The goal here is to find the share of Se replaced by Te at which GeSnSe2 (Pmn2_1) has a formation energy of −0.34 eV/atom, within 0.01 eV/atom. We answer this with rev-vdW-DF2, using Quantum ESPRESSO 7.5. Keep in mind that the settings are fixed in advance. Only 0, 25, 50, 75 and 100 % can be used.

As a starting point, we take 100 %. The result is −0.16 eV/atom. The first run was made at an extreme setting, and the result was above the target. This leaves settings on one side only. We therefore try 75 % next and obtain −0.20 eV/atom. We are closer now, but not yet there. Going further in the same direction, to 50 %, yields −0.25 eV/atom. From the last two runs, a linear estimate gives about 5 %. The run at 0 %, the nearest setting available, yields −0.36 eV/atom. One result at 0 % and one at 50 % enclose the target. The next step is 25 %, between them, with a result of −0.31 eV/atom. The search ends without a match. Between 0 % and 25 % the result passes −0.34 eV/atom, yet both values stay outside the tolerance. The best available choice is 0 %, which gives −0.36 eV/atom. A linear estimate places the target at about 10 %.